Here the volume per atom of GaSb3Te2Se4 (Cm) should come out at 27.231 Å³, within 0.090 Å³. The unknown is the share of Se replaced by S. We search for it with r2SCAN+D3(BJ) runs in VASP. Bear in mind that the runs are limited to 0, 25, 50, 75 and 100 %.

To begin, we take 25 %. This yields 27.642 Å³.

That is too high. One run cannot show which way to go, so we try a second setting, at 50 %. It gives 27.256 Å³.

That is close enough to 27.231 Å³. The search stops after two runs.